The aim was to find the share of In replaced by Al at which the formation energy of In5Sb2As3 (Cm) reached -0.154 eV/atom, within 0.008 eV/atom. Each run was a PBEsol calculation in Quantum ESPRESSO. Only 0, 20, 60, 80 and 100 % were available as settings for the runs.

A first run was made at 80 %, giving -0.248 eV/atom. Since the result was too low and a single run did not show the direction, 100 % was tried next. The value there was -0.287 eV/atom. A straight line through the last two runs reached the target at about 32 %. The nearest available setting was 20 %, which gave -0.158 eV/atom. The result matched the target of -0.154 eV/atom within the tolerance, and no further runs were made.